### Search among crystals of three elements for a given maximum zone-centre phonon frequency without LO shift

Target: a maximum zone-centre phonon frequency without LO shift of 161.4 cm⁻¹ within 30.0 cm⁻¹. Candidates: 14 crystals of three elements. Calculations: MACE-MPA-0, MACE 0.3.16, one at a time.

Known in advance, the mean atomic mass of every candidate:

```
candidate,structure,mean atomic mass (u)
KNi2Hg9,P6/mmm,163.5
ScVB4,Pmmm,23.2
ZrHf5N6,C2/m,89.0
TiWO4,P2_1/c,49.3
Li6MgCl8,Fm-3m,23.3
GaNi5P,P4/mmm,56.3
Ag3I2Br,P-3m1,109.6
MgNb2O6,Cmmm,34.0
HfWSi,I4mm,130.1
SrRuO3,cubic perovskite,47.3
Pd4SiGe3,I4mm,84.0
SiPb6O8,F-43m,93.3
La2YO2,I4/mmm,79.7
Co7Pd6Pt,P4/mmm,89.0
```

Earlier results for crystals of three elements show that those with a higher mean atomic mass mostly have a lower maximum zone-centre phonon frequency without LO shift. This guides the choice among the candidates. First, HfWSi. Result: 247.0 cm⁻¹. Too high. Next candidate, higher in mean atomic mass: KNi2Hg9 (163.5 u), with 177.8 cm⁻¹. This meets the target of 161.4 cm⁻¹, so the search ends with this crystal.